Here's a search for the share of Sr replaced by Ca at which Sr3V2O7 (I4/mmm) has a density of 5.0 g/cm³ (tolerance 0.1 g/cm³). All runs are PBEsol, done in the unnamed plane-wave code. For reference, the setup only allows runs at 0, 33.3, 50, 83.3 and 100 %.

The first setting tried is 83.3 %, which gives 4.4 g/cm³.

Too low. With only one point it isn't clear which way to move, so I tried 33.3 % next and got 5.0 g/cm³. Good enough, as it's inside the tolerance, and the search ends there.